We want the biaxial strain in the (001) plane that brings the in-plane stress of Ti2Nb5 (C2/m) to −4.25 GPa. A deviation of up to 0.40 GPa is accepted. The runs use PBE, in Quantum ESPRESSO. Calculations can be run at -2, -1, +1 and +2 %, and at no other setting.

A first calculation at +1 % gives 1.81 GPa. The current value is too high. It is known that more stretching needs more tensile stress. This points towards −2 %, which gives −4.10 GPa. That is close enough to −4.25 GPa. The search stops after two runs.